# Selecting a crystal with a prescribed band gap from crystals that contain germanium

This section searches 10 crystals that contain germanium for a band gap of 0.88 eV, with a tolerance of 0.10 eV. Each candidate is calculated in turn with HSE06 using the unnamed plane-wave code. Before these calculations, all structures were relaxed with PBEsol.

The following table gives the known mean atomic mass of every candidate.

```
candidate      structure  mean atomic mass (u)
LaCo2Ge2          I4/mmm                  80.4
InGe2SbTe5            Cm                 113.3
CoGe2             I4/mcm                  68.1
Cs2GePbI6          Fm-3m                 130.7
Ge3Sb4            P6_3/m                 100.7
Zn2GeO3             Imm2                  41.9
TiNiGe      half-Heusler                  59.7
Mn3ZnGe2          P6/mmm                  62.6
ZrGeO4             P-4m2                  38.0
Hf2TiGeO8             Pm                  50.5
```

Among crystals that contain germanium, a higher mean atomic mass mostly goes with a smaller value of band gap, according to earlier results. The search makes use of this.

First, Ge3Sb4 is calculated, giving a band gap of 0.00 eV. The result lies below the target. The search therefore moves to LaCo2Ge2, whose mean atomic mass is lower at 80.4 u, and obtains 0.00 eV. Because the result is too low, TiNiGe is calculated next. Its mean atomic mass of 59.7 u is lower, and it yields 0.88 eV. With this result the search for a crystal matching 0.88 eV is complete.